Among 12 crystals of space group P3m1, one with a volume per atom of 22.9 Å³ (tolerance 0.5 Å³) is sought. Candidates are calculated one after the other with LDA in Quantum ESPRESSO. Known values of the mean atomic mass for the candidates are collected in this table.

| candidate | mean atomic mass (u) |
|---|---|
| Ga3SbAsP | 72.80 |
| ZnCdHgS3 | 79.09 |
| CdZnS2 | 60.48 |
| La5AlO9 | 57.70 |
| Y2AsN | 66.69 |
| YScInN3 | 48.45 |
| TaNbVN3 | 61.14 |
| In3As2P | 87.55 |
| AlBN2 | 16.45 |
| WSi3C4 | 39.52 |
| YScAlN3 | 33.81 |
| MgZnO2 | 30.42 |

Among crystals of space group P3m1, a higher mean atomic mass has mostly gone together with a larger volume per atom in earlier results. The search uses this as a guide. For WSi3C4, the first crystal calculated, the result is 10.7 Å³. That is below the target, so we choose Ga3SbAsP, whose mean atomic mass of 72.80 u is higher. It gives 23.0 Å³. This crystal therefore meets the requirement, which completes the search.